# Screening films that contain germanium for a target minimum direct gap

This search looks for a crystal with a minimum direct gap of 1.1 eV, within 0.1 eV, among 8 films that contain germanium. Each candidate is calculated separately with PBE+D3 as implemented in CP2K. Values of mean nearest-neighbour distance for the candidates, as obtained in earlier calculations, are collected below.

```
candidate,crystal structure,film,mean nearest-neighbour distance (Å)
Ge3N4(0001),P6_3/m,6.2 Å,1.800
Ge2SnPb(11-20),P3m1,4.5 Å,2.701
GeSnO4(010),Cmmm,6.6 Å,1.947
SiGeO4(010),Pc,15.3 Å,1.654
Si2Ge3C(100),Imm2,3.6 Å,2.121
GeO2(001),P4_12_12,5.4 Å,1.715
Si2GeSnC2(11-20),P3m1,3.5 Å,1.930
BaGeF6(11-20),R-3m,3.7 Å,1.954
```

Among films that contain germanium, a larger mean nearest-neighbour distance has in earlier results mostly gone with a smaller minimum direct gap, and the choice is made accordingly.

Starting with Si2Ge3C(100), the calculated minimum direct gap is 0.2 eV. Since the value falls short of the target, the search moves to a smaller mean nearest-neighbour distance and takes GeSnO4(010) (1.947 Å). Its result is 1.1 eV. The value is within the tolerance of the target, so this is the crystal that was looked for, and two runs were needed.